Crystals of three elements screened by minimum direct gap

Among 14 crystals of three elements, one with a minimum direct gap of 2.49 eV, within 0.10 eV, was sought. Each candidate was calculated in turn with revPBE in GPAW. The crystal structures had been relaxed with PBEsol before these calculations. The mean atomic mass was available for all candidates before the search and is shown in the following table.

```
candidate         structure  mean atomic mass (u)
Zn4SeS3                P3m1                  54.6
Ba3SnS5              I4/mcm                  76.8
Si3GeO8                 R-3                  23.7
Si5CN8                  I-4                  18.9
AlGa2As3               Imm2                  65.2
ZnSnO3                  R32                  46.4
HgPbS2                 R-3m                 118.0
SrSnO3     cubic perovskite                  50.9
Mg2HgTe3              I-4m2                 105.3
InAlN2                 R-3m                  42.5
Zr3HfO8               P-4m2                  48.3
Cd8Te3Se5              P3m1                 104.8
Al5GaN6                P31m                  24.1
Li5BrCl4               Immm                  25.6
```

Earlier results for crystals of three elements showed that those with a higher mean atomic mass mostly had a smaller minimum direct gap. This guided the choice of candidates.

First, Cd8Te3Se5 was calculated, giving 0.27 eV. Since the value was too low, Zn4SeS3 was calculated next, as its mean atomic mass of 54.6 u was lower. The result was 1.79 eV. From the last two results, a straight line pointed to a mean atomic mass of about 31.5 u. The remaining crystal closest to this was Li5BrCl4, with 25.6 u. Its result was 5.81 eV. A linear estimate from the last two results placed the target near a mean atomic mass of 49.6 u. The closest remaining candidate was SrSnO3, at 50.9 u, which gave 2.34 eV. A straight line through the last two results put the target at a mean atomic mass of about 49.8 u. Of the crystals left, Zr3HfO8 came nearest (48.3 u), and it gave 4.19 eV. The search ended without a match. Based on the results obtained and the rule that guided the search, the wanted crystal was expected to have a mean atomic mass between 48.3 u and 50.9 u, but none of the untried candidates fell in that range. The closest result was that of SrSnO3, at 2.34 eV.